This memo records a search for the strain along [001] under uniaxial stress at which GaIn2BiSb2 (Imm2) reaches a volume per atom of 32.81 Å³, give or take 0.02 Å³. All runs use LDA in SIESTA. For this check, calculations are possible at -4.5, -3, -1.5 and 0 % only, and I cannot add intermediate settings.

The first run, at 0 %, gives 33.07 Å³.

It is known that stretching a crystal usually gives it more volume. The value I have is too high, so I stepped to -3 % on the appropriate side and obtained 32.80 Å³.

That meets the target within tolerance. I ended the search after two runs.

An interpolation between the runs puts the exact value of 32.81 Å³ at about -2.89 %.